We searched for the biaxial strain in the (001) plane that brings the mean nearest-neighbour distance of TiSnS4 (Imma) to 2.465 Å within 0.001 Å, using PBE in VASP. The calculations are limited to -4.5, -3, -1.5 and 0 %.

At 0 %, the starting value is 2.482 Å. The value so far is too high. Since stretching a crystal usually moves its atoms apart, the next setting is -1.5 %, which gives 2.476 Å. A linear estimate from the last two runs puts the target at about -4.2 %, so we run the closest setting, -4.5 %, and get 2.465 Å. The result is within tolerance, which ends the search after three runs.